**Finding the pressure that gives BaSeO4 (F-43m) a chosen band gap**

This section looks for the pressure at which BaSeO4 (F-43m) has a band gap of 3.437 eV. A deviation of 0.009 eV is allowed. The calculations use PBEsol in VASP 6.6.1. Results can be computed for 0, 2.5, 5, 7.5 and 10 GPa, but not for any other setting.

At 0 GPa, the first run gives 3.340 eV. The first result, taken at the outermost setting, was under the target. The search can only move one way from there, so 2.5 GPa followed, giving 3.394 eV. A linear estimate from the last two runs puts the target near 4.5 GPa. The closest setting I can use is 5 GPa. The result there is 3.440 eV. This is within the tolerance. The search is complete.